### Screening crystals of space group Fmm2 that contain arsenic for a target band gap

For 14 crystals of space group Fmm2 that contain arsenic I look for a band gap of 0.515 eV, allowing 0.050 eV. The band gap is calculated in VASP with PBE, one candidate after another.

The following table collects the formation energies of the candidates, taken from earlier calculations.

```
candidate       formation energy (eV/atom)
Al8Bi2Sb3As3                        −0.192
Al2Ga2SbAs3                         −0.334
Al2Ga2AsP3                          −0.493
Al3SbAs2P2                          −0.249
Ga4In4Sb5AsP2                       −0.149
Al3GaAs2P2                          −0.506
AlGa3As2P2                          −0.418
Li2Hg2Sn2Sb3As                      −0.114
Ga4In4SbAs5P2                       −0.247
Al2In2Sb3As                         −0.176
Al3GaAs2N2                          −0.454
AlIn3As2P2                          −0.306
Al2In2SbAs3                         −0.281
Li2Ag2Sn2SbAs3                      −0.190
```

Earlier results for crystals of space group Fmm2 that contain arsenic show that those with a higher formation energy mostly have a smaller band gap, and I use this to guide the choice.

For Ga4In4SbAs5P2, the first candidate, the result is 0.000 eV.

The result stays under the target, so the next candidate should have a lower formation energy. For Al2Ga2SbAs3, with −0.334 eV/atom, I get 0.548 eV.

So this is the crystal the search was meant to find.